For Sn (diamond), the question is which biaxial strain in the (001) plane gives a density of 5.622 g/cm³, with a tolerance of 0.005 g/cm³. The runs use PET-OMAD-S in UPET. Calculations are available only at -1, -0.5, 0, +0.5 and +1 %.

Starting at 0 %, the result is 5.666 g/cm³. The value found up to this point is too high. Stretching a crystal usually lowers its density, so the search moves to +0.5 %, where the result is 5.643 g/cm³. A linear estimate from the two latest runs gives about +0.96 %. Running at +1 %, the closest available setting, yields 5.620 g/cm³. That is close enough to the target of 5.622 g/cm³, and the search stops here.